For SnO2 (rutile), I determine with PBEsol calculations in VASP the strain along [001] under uniaxial stress at which the minimum optical phonon frequency comes to 109.8 cm⁻¹ within 0.7 cm⁻¹. For this question I was limited to -3, -1.5, 0, +1.5 and +3 %.

At 0 %, the first calculation yields 103.2 cm⁻¹. Since the result is too low and one run does not indicate the direction, I add a run at -1.5 %, which gives 99.8 cm⁻¹.

The last two runs, joined by a straight line, put the target at roughly +2.9 %. At +3 %, the nearest available setting, I find 110.2 cm⁻¹. This is close enough to 109.8 cm⁻¹ to meet the tolerance, and I stopped there.

For completeness, I list every run in the sequence in which it was carried out.

| strain (%) | min. optical phonon at Γ (cm⁻¹) |
|---|---|
| 0 | 103.2 |
| -1.5 | 99.8 |
| 3 | 110.2 |